We want the strain along [110] under uniaxial stress at which SnO2 (rutile) has a band gap of 0.421 eV, give or take 0.005 eV. The runs below use PBEsol in CP2K. The settings available are -0.8, 0, +0.8 and +1.6 %. No other values can be run.

I started at 0 %, which gives 0.457 eV. Too high, but a single run doesn't show the trend. A second run at −0.8 % gives 0.494 eV. A linear estimate from the last two runs says about +0.78 %. So the next run is at +0.8 %, the nearest available, giving 0.423 eV. That is within the tolerance, so the search stops here.

Here is the full list of runs, in the order I ran them:

| strain (%) | band gap (eV) |
|---|---|
| 0 | 0.457 |
| −0.8 | 0.494 |
| 0.8 | 0.423 |